# Finding the pressure that gives ZrH2 (I4/mmm) the density I want

The aim is to locate the pressure for which the density of ZrH2 (I4/mmm) comes to 5.849 g/cm³ within 0.030 g/cm³, using PBEsol in the unnamed plane-wave code. Runs are only possible at 0, 4, 8 and 16 GPa, so the answer has to come from one of those settings.

The search begins at 8 GPa, which gives 6.092 g/cm³. At this point the result is too high. We know that pressure raises the density, so the search moves to 0 GPa, and that run gives 5.781 g/cm³. Since the target falls between the values at 0 GPa and 8 GPa, 4 GPa was chosen as the next point, which yields 5.942 g/cm³. Since 0 GPa and 4 GPa are neighbours and their results fall on either side of 5.849 g/cm³, there is no setting left between them to try. Neither is within the tolerance, so the best we can report is 0 GPa with 5.781 g/cm³, along with a linear estimate of about 1.7 GPa for where the target would be reached.

For reference, here are all the runs described above, in the order I made them:

\begin{tabular}{lr}
\hline
pressure (GPa) & density (g/cm³) \\
\hline
8 & 6.092 \\
0 & 5.781 \\
4 & 5.942 \\
\hline
\end{tabular}